CdSnO2 (Pmn2_1): strain along [010] under uniaxial stress needed for a given band gap

At which strain along [010] under uniaxial stress does CdSnO2 (Pmn2_1) have a band gap of 0.55 eV? Tolerance 0.01 eV. Runs use SCAN in VASP 6.6.1. Relaxation was done separately, with r2SCAN+rVV10. Settings are limited to -0.75, 0, +0.75 and +1.5 %. Other values cannot be run.

Run 1, at 0 %, gives 0.51 eV.

Too low. One run does not show which way to go. Second run at -0.75 %: 0.55 eV.

The result is within the tolerance. The search is finished after two runs.